Biaxial strain in the (001) plane and the in-plane stress of SrCl2 (fluorite)

Calculations with CHGNet 0.3.0 in the chgnet package are used to identify the biaxial strain in the (001) plane that brings the in-plane stress of SrCl2 (fluorite) to 1.0 GPa, within 0.1 GPa. Results can be obtained at -2, -1, +1 and +2 %, and at no other settings.

The starting point is −2 %, which gives −1.4 GPa. The result so far is too low. The relation that more stretching needs more tensile stress determines the side on which the search continues, and the calculation at −1 % yields −0.7 GPa. A straight line through the last two runs reaches the target at about +1.4 %. The nearest available setting is +1 %, which gives 0.6 GPa. The last two runs, joined by a straight line, indicate the target at roughly +1.6 %. The closest setting that can be used is +2 %, where the result is 1.1 GPa. The result is therefore close enough to the target of 1.0 GPa, and the search ends after four runs.